Wanted is the strain along [100] under uniaxial stress at which the volume per atom of HfNbN2 (C2/m) comes to 11.235 Å³, give or take 0.009 Å³. The answer comes from calculations with PET-OMat-S in UPET 0.3.1. The available settings are limited to -1.2, 0, +1.2 and +2.4 %.

The search starts at 0 %. The result is 11.294 Å³. So far the value is too high. It is known that stretching a crystal usually gives it more volume. This points to -1.2 % as the next setting. The result is 11.236 Å³. With 11.236 Å³ at -1.2 %, the target of 11.235 Å³ is met.